Dependence of the minimum optical phonon frequency of CaCN2 (R-3m) on the strain along [0001] under uniaxial stress

This section determines the strain along [0001] under uniaxial stress that brings the minimum optical phonon frequency of CaCN2 (R-3m) to 229.8 cm⁻¹, to within 1.0 cm⁻¹, using PBEsol as implemented in Quantum ESPRESSO. Calculations are available only at the settings 0, +1.5, +3 and +4.5 %.

At 0 %, the first calculation yields 249.6 cm⁻¹. First run: extreme setting, value too high. Only the settings on one side remain, so +3 % comes next. Result: 238.0 cm⁻¹.

A linear estimate from the last two results places the target near +5.1 %. The closest setting that can be used is +4.5 %, and it yields 229.3 cm⁻¹. Since this value is within the tolerance of the target value, no further runs are needed.

The table below lists all runs described above, in the order in which they were carried out.

| strain (%) | min. optical phonon at Γ (cm⁻¹) |
|---|---|
| 0 | 249.6 |
| 3 | 238.0 |
| 4.5 | 229.3 |